Volume per atom among crystals of space group P-42_1m

Search among 11 crystals of space group P-42_1m for a volume per atom of 10.833 Å³, within 0.100 Å³. Each volume per atom is calculated separately, with r2SCAN in the unnamed plane-wave code.

The table gives the mean atomic mass, known for all candidates.

| candidate | mean atomic mass (u) |
|---|---|
| MgTaNbO6 | 43.79 |
| Ti2Sn3O10 | 40.79 |
| HfSnO4 | 60.20 |
| Cu3Se2 | 69.72 |
| GeSnO4 | 42.56 |
| WO3 | 57.96 |
| ZrHfO4 | 55.62 |
| TaWO4 | 71.46 |
| VSnO4 | 38.94 |
| RuWO4 | 58.15 |
| SnSiO4 | 35.13 |

The choice rests on earlier results for crystals of space group P-42_1m. In these, the mean atomic mass and the volume per atom mostly rise together.

Start with Ti2Sn3O10. Result: 11.422 Å³.

Too high. Next comes a crystal with a lower mean atomic mass, VSnO4 (38.94 u). Result: 10.900 Å³.

That is close enough to 10.833 Å³. This crystal is the answer.